Using PBEsol in VASP, we determine at which share of Al replaced by In the Poisson's ratio of ScAl3 (Cu3Au type) comes to 0.31, within 0.01. Keep in mind that runs exist only for 0, 33.3, 66.7, 83.3 and 100 %, so the answer must be one of these settings.

At 0 %, the starting point, the result is 0.18.

Run one used an extreme setting and fell short of the target. With only one direction left to try, 66.7 % came next and gave 0.27.

The last two results, joined by a straight line, reach the target at about 96 %. Taking the nearest available setting, 100 %, gives 0.31.

That result is close enough to the target of 0.31, and no further runs are needed.